At which biaxial strain in the (11-20) plane does the effective electron mass of Tl9Sb2AsS9 (P3m1) reach 0.622 mₑ within 0.006 mₑ? Determined by calculations with RPBE in GPAW. Crystal structures relaxed with PBE before these calculations. Of all settings, only 0, +1, +2 and +3 % can be used for runs.

Starting at 0 %, the result is 0.597 mₑ. The first run used the extreme setting, and its value was too low, so only settings on one side remain. Next is +2 %, giving 0.662 mₑ. By a straight line through the last two runs, the target lies at about +0.8 %. Run at +1 %, the nearest available: 0.626 mₑ. That matches 0.622 mₑ within tolerance, and the search stops here, after three runs.